This page records a search among 13 indium-doped crystals that contain tin for a substitution energy of 0.585 eV, within 0.100 eV. Each candidate is calculated in turn with r2SCAN in VASP 6.6.1. The distance to the site's neighbours of each candidate, known from earlier calculations, is listed in the table below.

```
candidate  crystal structure                             defect  mean distance to neighbours (Å)
CdSnSe2               P4/mmm         In-doped, cell of 32 atoms                             3.05
GeSnN2                  Ima2         In-doped, cell of 32 atoms                             2.31
ZrPdSn          half-Heusler         In-doped, cell of 24 atoms                             2.77
TiSn3SeS7                 Cm         In-doped, cell of 24 atoms                             2.63
HfGeSn2O8               Immm         In-doped, cell of 24 atoms                             2.14
Sr2HfSnO6               I4/m         In-doped, cell of 40 atoms                             2.13
Hf2SnC              P6_3/mmc         In-doped, cell of 32 atoms                             3.20
Cu2AgSn                P-6m2         In-doped, cell of 32 atoms                             2.70
BeAg2SnS4                I-4         In-doped, cell of 32 atoms                             2.46
SnO2                       –  In-doped, sheet, cell of 36 atoms                             2.16
Ba2SnO4                 Pbam         In-doped, cell of 28 atoms                             2.26
Rb2SnBr6               Fm-3m         In-doped, cell of 36 atoms                             2.68
SiGe4SnN8                I-4         In-doped, cell of 28 atoms                             2.10
```

The candidates were chosen with the help of a trend seen in earlier results for indium-doped crystals that contain tin: where the distance to the site's neighbours is larger, the substitution energy is mostly lower.

A first calculation for In-doped Ba2SnO4 yields 2.018 eV. The value lies above the target, and a candidate with a larger distance to the site's neighbours is taken: In-doped ZrPdSn (2.77 Å), which gives 0.938 eV. Fitting a straight line to the last two results gives a distance to the site's neighbours of about 2.94 Å. So In-doped CdSnSe2 is next, at 3.05 Å. Its result is 0.091 eV. Search outcome: no match. According to the guiding rule and the values computed so far, the wanted crystal should have a distance to the site's neighbours in the range 2.77 Å to 3.05 Å. No candidate left untested falls within this range. The closest value, 0.938 eV, was given by In-doped ZrPdSn.